**Screening crystals that contain zinc by electronic permittivity**

We have 16 crystals that contain zinc and want the one whose electronic permittivity is 2.48, give or take 0.10. Using PBE in Quantum ESPRESSO 7.5, we compute the electronic permittivity candidate by candidate. Here is the minimum direct gap for each candidate, taken from earlier calculations.

```
candidate                  minimum direct gap (eV)
ZnGa2Se4 (I-4)                                 1.4
ZnPtF6 (R-3)                                   2.0
MgZnSeS (Pmm2)                                 2.0
Ca2Zn2SeS3 (P3m1)                              1.6
MgZnSe2 (P3m1)                                 1.5
Mg2ZnO3 (Immm)                                 3.3
RbZnF3 (cubic perovskite)                      4.9
Mg2Zn2SeS3 (P3m1)                              1.8
ZnAl2O4 (spinel)                               3.9
ZnS (P6_3mc)                                   2.0
ZnBeSe2 (P3m1)                                 2.1
MgZnO2 (I-42d)                                 2.0
TiZnO3 (R-3)                                   3.1
Mg3ZnO4 (P-43m)                                2.7
Mg3Zn2CdS6 (P3m1)                              1.9
Zn2SeS (P3m1)                                  1.4
```

The choice is guided by earlier results for crystals that contain zinc, in which those with a larger minimum direct gap mostly have a lower electronic permittivity.

The first candidate is ZnPtF6, and its electronic permittivity comes out as 3.21. That is too high, so next we take a crystal with a larger minimum direct gap: Mg3ZnO4, whose minimum direct gap is 2.7 eV. It gives 3.38. Contrary to the tendency, the result for Mg3ZnO4 moves away from the target. Other factors besides the minimum direct gap matter, and we go on. Since the result is above the target, we pick Mg2ZnO3, with a larger minimum direct gap of 3.3 eV. Result: 3.86. This goes against the rule of thumb: Mg2ZnO3 takes us further from the target. The minimum direct gap is only part of the story, so we keep looking. Since the result is above the target, we pick ZnAl2O4, with a larger minimum direct gap of 3.9 eV. Result: 3.47. The value is too high. Going to a larger minimum direct gap, the next candidate is RbZnF3 at 4.9 eV, giving 2.49. That matches 2.48 within the tolerance, so this crystal is our answer.